Finding the pressure that gives AlH3 (R-3c) a chosen lattice parameter a

We look for the pressure at which AlH3 (R-3c) has a lattice parameter a of 4.1347 Å, within 0.0200 Å, using PET-OMAD-S in UPET. We can run the calculations at 0, 5, 10, 15 and 20 GPa, and at no other settings.

Starting at 0 GPa, we get 4.3403 Å.

So far the result is too high, and pressure usually shortens the lattice parameters. That points to 5 GPa as the next setting. It gives 4.1389 Å.

The result lies within the tolerance, and the search is done after two runs.